Searching crystals with the cubic Laves structure for a given lattice parameter a

Which of 8 crystals with the cubic Laves structure has a lattice parameter a of 7.842 Å, within 0.040 Å? This is answered by calculating the lattice parameter a of one candidate at a time, with LDA in CP2K.

Below, the candidates are listed with their mean atomic mass, which did not need to be calculated for the search.

| candidate | mean atomic mass (u) |
|---|---|
| ZrCr2 | 65.07 |
| ZrCo2 | 69.70 |
| CaAl2 | 31.35 |
| ZrMo2 | 94.37 |
| ScCd2 | 89.93 |
| ZrZn2 | 73.99 |
| ZrCd2 | 105.35 |
| RbBi2 | 167.81 |

For crystals with the cubic Laves structure, the mean atomic mass and the lattice parameter a have mostly risen together in earlier results. Those with a higher mean atomic mass tend to have a larger lattice parameter a, and this guides the choice.

1. For the first candidate, ZrZn2, the calculation gives 7.208 Å.
2. Too low, so the next choice is ZrCd2, whose mean atomic mass is higher (105.35 u). The result is 7.852 Å.

With this result the search is complete. It took two runs in total.